### Finding the biaxial strain in the (111) plane at which PbS (rock salt) reaches a chosen in-plane stress

The aim here is to find the biaxial strain in the (111) plane at which the in-plane stress of PbS (rock salt) reaches -1.55 GPa, within 0.20 GPa. This is done with calculations using WC in SIESTA. No settings other than -2, -1, +1 and +2 % can be used in the calculations.

Starting at -1 %, the calculated value is -0.88 GPa. The current result is too high. From physics it is known that more stretching needs more tensile stress. Following this, the next run used -2 % and gave -1.67 GPa. With this value inside the tolerance, the search is finished. Interpolation between the runs gives about -1.85 % as the setting for exactly -1.55 GPa.